Among 14 films with (10-10) faces, one with a surface energy of 2.499 J/m², within 0.070 J/m², is sought. Calculations use PBE in Quantum ESPRESSO, one candidate per run. For each candidate, mean nearest-neighbour distance is already available from earlier calculations:

```
candidate,crystal structure,film,mean nearest-neighbour distance (Å)
Ti(10-10),P6/mmm,6.6 Å,2.59
TaSiC2(10-10),P6_3mc,13.9 Å,1.93
HfGaRh(10-10),P-62m,12.5 Å,2.64
YAgPb(10-10),P-62m,13.1 Å,3.01
HgTe(10-10),P3_121,14.9 Å,2.75
Pd6SiGe2(10-10),P-62m,17.4 Å,2.51
ZrHf2CN2(10-10),P-3m1,5.6 Å,2.07
FeNi(10-10),R-3m,4.4 Å,2.41
In3Pd2(10-10),P-3m1,8.0 Å,2.73
Ti2O(10-10),CdI2 type,10.3 Å,2.08
HfTi2N3(10-10),P-3m1,10.7 Å,2.06
ZrHf2C3(10-10),P-3m1,5.7 Å,2.14
La3ScIn2(10-10),P-3m1,19.2 Å,3.26
CoRh(10-10),R-3m,5.3 Å,2.50
```

Earlier results for films with (10-10) faces show that a larger mean nearest-neighbour distance mostly goes with a lower surface energy. This guides the choice among films with (10-10) faces.

1. First run: ZrHf2CN2(10-10), giving 2.692 J/m².
2. Since the value exceeds the target, ZrHf2C3(10-10) is chosen next for its larger mean nearest-neighbour distance of 2.14 Å. Result: 3.764 J/m².
3. The rule of thumb fails for ZrHf2C3(10-10), whose result moved away from the target. The mean nearest-neighbour distance is not the sole influence. Further candidates follow. To bring the value down, a crystal with a larger mean nearest-neighbour distance is taken: Ti(10-10), at 2.59 Å. Its result is 2.477 J/m².

This is the crystal sought, and the search ends.